At what share of Te replaced by S does Ga2Tl2Te3Se (Pma2) have a density of 6.52 g/cm³, to within 0.05 g/cm³? I find out with calculations in GPAW, using PBEsol. I can only run calculations at the following settings: 0, 33.3, 66.7, 83.3 and 100 %.

The first run, at 100 %, gives 6.38 g/cm³. The first run used a setting at one end of the available range, and its result was too low. Only the settings on one side of it are left, so I run 66.7 % next. It gives 6.71 g/cm³.

Drawing a straight line through the two latest results, I expect the target at roughly 86 %. The nearest setting I can use is 83.3 %. It gives 6.54 g/cm³. The result falls inside the tolerance, and I stop the search at this point.